The biaxial strain in the (001) plane is adjusted until the strain normal to the plane of Zn3CdTe2Se2 (Pm) lies within 0.2 % of 0.9 %. Each run uses PBEsol as implemented in VASP. The calculations are available only at the following settings: -2.4, -1.2, +1.2 and +2.4 %.

Starting at +2.4 %, the calculation returns -1.7 %. The value obtained so far was too low. It is known that a crystal that is stretched in a plane usually gets thinner across it. The next run therefore used -1.2 %, on the side this points to. It gave 1.0 %. The target was 0.9 %, and this result lies within the tolerance. The search therefore ends.